Looking for a maximum zone-centre phonon frequency without LO shift of 298 cm⁻¹ within 7 cm⁻¹ among 10 crystals of space group Pm, calculating one candidate at a time with PET-OMAD-S in UPET. Below is the bulk modulus per candidate, as found in earlier calculations.

| candidate | bulk modulus (GPa) |
|---|---|
| Al2Ga2SbAs3 | 61 |
| Mg4CuBi2Sb3 | 32 |
| NaLaAl2As2 | 44 |
| ZnAl2SnN4 | 168 |
| Al4Ga4SbAs7 | 63 |
| Ti3NbSi4 | 152 |
| BeCd2HgSe4 | 55 |
| Si5Sn3 | 64 |
| GaIn3As3N | 67 |
| In4As2PN | 66 |

The choice is guided by earlier results for crystals of space group Pm, where a higher bulk modulus mostly came with a higher maximum zone-centre phonon frequency without LO shift.

ZnAl2SnN4 goes first and gives 721 cm⁻¹. Too high, so we chose Mg4CuBi2Sb3, with a lower bulk modulus of 32 GPa. It gives 272 cm⁻¹. The linear estimate points to a bulk modulus of about 40 GPa. Closest among the rest is NaLaAl2As2, with 44 GPa. Result: 297 cm⁻¹. So this crystal is the one the search was after. Done after three runs.